At which share of Cl replaced by Br does NbCl4 (C2/m) have a formation energy of -1.40 eV/atom? A deviation of up to 0.01 eV/atom is accepted. The search uses PBE+D3(BJ) calculations run in the unnamed plane-wave code. The set of accessible settings is limited to 0, 37.5, 62.5, 87.5 and 100 %.

The first setting is 37.5 %. It yields -1.29 eV/atom. The result lies above the target. The direction of change is not yet known. A second run follows at 87.5 %. It gives -1.16 eV/atom. The target lies the other way. The run at 0 % gives -1.40 eV/atom. The setting 0 % gives -1.40 eV/atom. The target is met after three runs.